**Screening crystals of space group Pc for a target maximum zone-centre phonon frequency without LO shift**

Among 9 crystals of space group Pc, a crystal is sought whose maximum zone-centre phonon frequency without LO shift equals 349.9 cm⁻¹ to within 10.0 cm⁻¹. Candidates are calculated one after the other with PET-OMat-S in UPET. Values of the volume per atom, known from earlier calculations, are tabulated below for all candidates.

```
candidate  volume per atom (Å³)
ZrSnO4                    12.20
TaNbP2                    16.05
ZrVO4                     11.09
Zn2GeSnN4                 12.83
HfSnS4                    20.69
Mg2GeSnN4                 13.20
ZrWO4                     11.83
HfVO4                     10.91
TiVO4                     10.54
```

The choice is guided by earlier results for crystals of space group Pc, in which those with a larger volume per atom mostly have a lower maximum zone-centre phonon frequency without LO shift.

Starting with HfVO4, the calculation gives a maximum zone-centre phonon frequency without LO shift of 726.1 cm⁻¹. The result lies above the target. Moving to a larger volume per atom, the next candidate is HfSnS4, at 20.69 Å³, and it gives 343.1 cm⁻¹. This identifies the crystal sought, after two runs.